Let us find the biaxial strain in the (0001) plane at which AlInAsP (R3m) reaches a mean nearest-neighbour distance of 2.4373 Å, to within 0.0010 Å. We try settings one at a time, calculating each with Quantum ESPRESSO 7.5 at the PBEsol level. For this exercise, a calculation can be done at 0, +1, +2 and +3 %, but not in between or beyond these values.

Our first try is at 0 %, and it comes out at 2.4290 Å.

The current value is too low, and stretching a crystal usually moves its atoms apart. Both together point to +2 % as the next setting. Running it gives 2.4455 Å.

The last two runs define a straight line that meets the target at around +1.0 %. At +1 %, the closest setting, we get 2.4372 Å.

We are within the tolerance now, and the search stops.